A density of states near the Fermi level of 0.40 states/eV per atom, within 0.03 states/eV per atom, is the target. The 13 candidates are films that contain zirconium, and each is calculated individually with r2SCAN in the unnamed code. Earlier calculations provide the mean nearest-neighbour distance of the candidates. The following table summarises them.

```json
[
  {"candidate": "ZrPtGe2(100)", "crystal structure": "Pmn2_1", "film": "4.1 Å", "mean nearest-neighbour distance (Å)": 2.62},
  {"candidate": "Zr2Ag(001)", "crystal structure": "I4/mmm", "film": "17.9 Å", "mean nearest-neighbour distance (Å)": 3.00},
  {"candidate": "ZrTa2C3(10-10)", "crystal structure": "P-3m1", "film": "11.0 Å", "mean nearest-neighbour distance (Å)": 2.11},
  {"candidate": "ZrAl3(100)", "crystal structure": "I4/mmm", "film": "4.0 Å", "mean nearest-neighbour distance (Å)": 2.71},
  {"candidate": "Zr2Au(100)", "crystal structure": "I4/mmm", "film": "6.6 Å", "mean nearest-neighbour distance (Å)": 2.88},
  {"candidate": "ZrTa3C4(010)", "crystal structure": "P2_1/m", "film": "8.0 Å", "mean nearest-neighbour distance (Å)": 2.14},
  {"candidate": "Zr3VW2C6(11-20)", "crystal structure": "–", "film": "9 Å, V at the surface", "mean nearest-neighbour distance (Å)": 2.12},
  {"candidate": "ZrRu(110)", "crystal structure": "CsCl type", "film": "9.1 Å", "mean nearest-neighbour distance (Å)": 2.74},
  {"candidate": "ZrHfTiN3(11-20)", "crystal structure": "P3m1", "film": "4.7 Å", "mean nearest-neighbour distance (Å)": 2.13},
  {"candidate": "ZrTi2N3(10-10)", "crystal structure": "P-3m1", "film": "5.3 Å", "mean nearest-neighbour distance (Å)": 1.95},
  {"candidate": "ZrTi2O(100)", "crystal structure": "Cmmm", "film": "9.3 Å", "mean nearest-neighbour distance (Å)": 2.13},
  {"candidate": "ZrV2CN2(11-20)", "crystal structure": "P3m1", "film": "7.6 Å", "mean nearest-neighbour distance (Å)": 1.96},
  {"candidate": "ZrTiNbN3(010)", "crystal structure": "Imm2", "film": "6.6 Å", "mean nearest-neighbour distance (Å)": 2.12}
]
```

Among films that contain zirconium, a larger mean nearest-neighbour distance mostly goes with a higher density of states near the Fermi level, as earlier results show. The search uses this to choose the next candidate. The first candidate is ZrV2CN2(11-20). Its density of states near the Fermi level comes out as 0.44 states/eV per atom. Since the result is too high, ZrTi2N3(10-10) is chosen next for its smaller mean nearest-neighbour distance of 1.95 Å. It yields 0.38 states/eV per atom. This value is within the tolerance. The search thus ends after two runs with this crystal.